Searching for a wanted maximum zone-centre phonon frequency without LO shift across crystals that contain bromine

Among 8 crystals that contain bromine, we look for one whose maximum zone-centre phonon frequency without LO shift comes to 228.7 cm⁻¹, allowing 10.0 cm⁻¹ either way. We calculate the maximum zone-centre phonon frequency without LO shift with PBE+D3(BJ) in GPAW 26.7.0, one crystal at a time.

The table below lists the volume per atom of each candidate, known from earlier calculations.

```json
[
  {"candidate": "TiPbBr6 (R3)", "volume per atom (Å³)": 31.71},
  {"candidate": "VSbBr8 (P2)", "volume per atom (Å³)": 30.57},
  {"candidate": "Be2BiBr (P3m1)", "volume per atom (Å³)": 22.79},
  {"candidate": "BeBr2 (Ibam)", "volume per atom (Å³)": 26.52},
  {"candidate": "AuBr (I4_1/amd)", "volume per atom (Å³)": 28.15},
  {"candidate": "Zn2BrN (P3m1)", "volume per atom (Å³)": 17.64},
  {"candidate": "AuBr (P4_2/ncm)", "volume per atom (Å³)": 27.56},
  {"candidate": "Zn2PBr (P3m1)", "volume per atom (Å³)": 23.36}
]
```

Let us use what is already known about crystals that contain bromine. For these crystals, earlier results show that a larger volume per atom mostly comes with a lower maximum zone-centre phonon frequency without LO shift, and this helps us decide which candidate to try. The first candidate is VSbBr8. Its maximum zone-centre phonon frequency without LO shift comes out as 295.4 cm⁻¹. Since the value exceeds the target, the next candidate should have a larger volume per atom. The calculation for TiPbBr6, whose volume per atom is 31.71 Å³, gives 233.6 cm⁻¹. Because this result is within the tolerance, this crystal is the one we were looking for.